# Which of the crystals of space group Cm that contain selenium has the formation energy I want?

The question now is which of 12 crystals of space group Cm that contain selenium has a formation energy of -0.8335 eV/atom, to within 0.0300 eV/atom. I calculate the formation energy with PET-OMat-S in UPET, one candidate at a time. Each candidate comes with a known mean atomic mass, given in this table.

<table>
<tr><th>candidate</th><th>mean atomic mass (u)</th></tr>
<tr><td>Al4TeSe2S</td><td>53</td></tr>
<tr><td>Ir3Te5Se</td><td>144</td></tr>
<tr><td>Ga4TeSe2S</td><td>75</td></tr>
<tr><td>In4TeSe2S</td><td>97</td></tr>
<tr><td>Mg3Zn2Se2S3</td><td>46</td></tr>
<tr><td>BiPSe4</td><td>93</td></tr>
<tr><td>Zn3Cd3Te5Se</td><td>104</td></tr>
<tr><td>Sb4Te5Se</td><td>120</td></tr>
<tr><td>GePbSb2TeSe4</td><td>107</td></tr>
<tr><td>Mg2Cd3TeSe4</td><td>83</td></tr>
<tr><td>SnPb5Se3S3</td><td>124</td></tr>
<tr><td>Li4SiGeSe6</td><td>50</td></tr>
</table>

Earlier results for crystals of space group Cm that contain selenium show that those with a higher mean atomic mass mostly have a higher formation energy. I use this to guide my choice.

1. For SnPb5Se3S3, the first candidate, I find -0.5329 eV/atom.
2. Too high, then. I move to BiPSe4, whose mean atomic mass is lower at 93 u, and get 0.0015 eV/atom.
3. Contrary to what the rule of thumb suggests, BiPSe4 is further from the target than before. The mean atomic mass alone does not settle the matter, so I go on. Since the value lies above the target, I choose a crystal with a lower mean atomic mass. This is Li4SiGeSe6 (50 u), which gives -0.8371 eV/atom.

With -0.8371 eV/atom, Li4SiGeSe6 meets the target. I needed three runs to get there.